Identifying a crystal with the required formation energy from among crystals of three elements

The task is to find which of 10 crystals of three elements has a formation energy of -0.9100 eV/atom, to within 0.0800 eV/atom. The formation energy is calculated for one candidate at a time with LDA in SIESTA 5.4.2. The table below lists the mean nearest-neighbour distance of every candidate, as obtained in earlier calculations.

```
candidate          mean nearest-neighbour distance (Å)
NiPt2Sn (P4/mmm)                                2.7487
Na4H3I (Pm-3m)                                  2.7649
Ta3Al4Ni2 (C222)                                2.5227
SiGeO4 (Ima2)                                   1.6505
LiTi2N3 (Cmcm)                                  1.9229
AsTe3H (R-3)                                    2.3677
MgZnSe2 (R3m)                                   2.4517
BaRh2As2 (I4/mmm)                               2.6235
GaCuO2 (R3m)                                    1.8884
NbBiI (P3m1)                                    2.8517
```

In crystals of three elements, earlier calculations show the formation energy tending to be higher when the mean nearest-neighbour distance is larger. Candidates are chosen with this in mind.

NbBiI was calculated first and gives -0.2034 eV/atom. Since the value is too high, the search moves to a smaller mean nearest-neighbour distance and takes Ta3Al4Ni2 (2.5227 Å), which yields -0.0321 eV/atom. Ta3Al4Ni2 went the wrong way, against the expected trend. Evidently the mean nearest-neighbour distance does not decide the matter alone. Since the value is too high, the search moves to a smaller mean nearest-neighbour distance and takes GaCuO2 (1.8884 Å), which yields -1.3193 eV/atom. The value falls short of the target. We therefore moved to LiTi2N3, whose mean nearest-neighbour distance is larger at 1.9229 Å, and obtained -1.9409 eV/atom. The result for LiTi2N3 does not follow the trend with mean nearest-neighbour distance, so the mean nearest-neighbour distance is clearly not all that counts. Next comes MgZnSe2, chosen for its larger mean nearest-neighbour distance of 2.4517 Å because the last result was too low, and it yields -0.9036 eV/atom. This crystal fits the target, and the search stops here.